### Searching among crystals that contain cadmium for a given maximum zone-centre phonon frequency without LO shift

We look for a maximum zone-centre phonon frequency without LO shift of 848.26 cm⁻¹, within 30.00 cm⁻¹, among 13 crystals that contain cadmium. The candidates are calculated one after the other with MACE-MPA-0+D3(BJ), run in MACE.

Earlier calculations provide a useful starting point. The table lists the bulk modulus of every candidate.

| candidate | structure | bulk modulus (GPa) |
|---|---|---|
| BeCd2HgTe4 | Pmm2 | 45.7 |
| CdGe2SnO7 | C2 | 124.9 |
| AlCd2AgTe4 | I-42m | 41.6 |
| CdSe | wurtzite | 44.1 |
| Cd3S3O10 | P2_1 | 52.3 |
| ZnCdSnO4 | Pmma | 136.8 |
| CdSn5O6 | Cm | 49.6 |
| TiCd2SiO6 | Fm-3m | 204.6 |
| Cd4HgTe5 | Cm | 38.6 |
| Sc4ZnCdO8 | F-43m | 156.1 |
| Zn2Al2CdO6 | R3m | 157.9 |
| Zn5CdSe2S4 | P3m1 | 69.2 |
| Cd4HgSe5 | Cm | 43.6 |

A trend from earlier results guides the choice. Among crystals that contain cadmium, those whose bulk modulus is higher mostly have a maximum zone-centre phonon frequency without LO shift that is higher. First in line is Sc4ZnCdO8. The calculated maximum zone-centre phonon frequency without LO shift is 641.14 cm⁻¹. That is too low, so next we pick a crystal with a higher bulk modulus: TiCd2SiO6, at 204.6 GPa. It gives 868.95 cm⁻¹. The result lies within the tolerance, so we have found the crystal we wanted after two runs.